Target: a transverse speed of sound of 2.313 km/s, within 0.100 km/s, among 9 crystals that contain tin. Each candidate is calculated in turn using PBEsol in CP2K. Known values of mean atomic mass for all candidates are as follows.

| candidate | structure | mean atomic mass (u) |
|---|---|---|
| SnPb4Te5 | I4/mmm | 158.55 |
| GeSnC6 | P-42m | 32.93 |
| Si3SnC4 | P-43m | 31.38 |
| TaCoSn | half-Heusler | 119.53 |
| SrAlSnH | P3m1 | 58.58 |
| IrSn2 | fluorite | 143.21 |
| AuSn | CsCl type | 157.84 |
| Ca6SiSnN2 | Fm-3m | 41.53 |
| CaSnO3 | R-3 | 41.36 |

Among crystals that contain tin, a higher mean atomic mass has mostly gone with a lower transverse speed of sound in earlier results. The choice follows this. A first calculation, for Si3SnC4, gives 5.777 km/s. The last result is too high, so a crystal with a higher mean atomic mass comes next: IrSn2, at 143.21 u. It gives 1.836 km/s. By a linear estimate, the target corresponds to a mean atomic mass of about 129.67 u. Of the remaining candidates, TaCoSn is closest at 119.53 u. Its result is 2.774 km/s. Search closed without a match. On the results so far and the rule guiding the search, the wanted crystal should have a mean atomic mass between 119.53 u and 143.21 u, but none of the untried candidates falls within that range. The nearest result was that of TaCoSn, at 2.774 km/s.